## The volume per atom of crystals of three elements: a targeted search

We look for a crystal among 11 crystals of three elements whose volume per atom is 13.5 Å³, to within 0.5 Å³. Each candidate is calculated separately with MS2, using VASP.

For every candidate, the mean atomic mass is known beforehand. It is given in the following table.

| candidate | structure | mean atomic mass (u) |
|---|---|---|
| GaAlAs2 | P-4m2 | 61.6 |
| LaYO3 | P3m1 | 55.2 |
| Pd2SiGe | P4mm | 78.4 |
| Si5SnN8 | Pm | 26.5 |
| TaWO4 | I-4m2 | 71.5 |
| CaMg2N2 | P-3m1 | 23.3 |
| GaIn3N4 | Pc | 58.8 |
| ScInN2 | P4/mmm | 46.9 |
| Sc3SnB | Pm-3m | 52.9 |
| In7BAs8 | Pmm2 | 88.4 |
| CrReO4 | P-43m | 50.4 |

To guide the choice, we rely on a trend seen in earlier results for crystals of three elements: where the mean atomic mass is higher, the volume per atom is mostly larger as well.

We start with GaIn3N4 and obtain a volume per atom of 14.4 Å³. We are above the target and go to a lower mean atomic mass: the calculation for LaYO3, with a mean atomic mass of 55.2 u, yields 14.8 Å³. LaYO3 does not follow the rule of thumb: its result lies further from the target. This shows that the mean atomic mass is not all that matters. The search continues. Since we are above the target, we move to a lower mean atomic mass. CrReO4, at 50.4 u, gives 13.8 Å³. The calculation for CrReO4 gives 13.8 Å³, which meets the target of 13.5 Å³. In total, three runs were needed.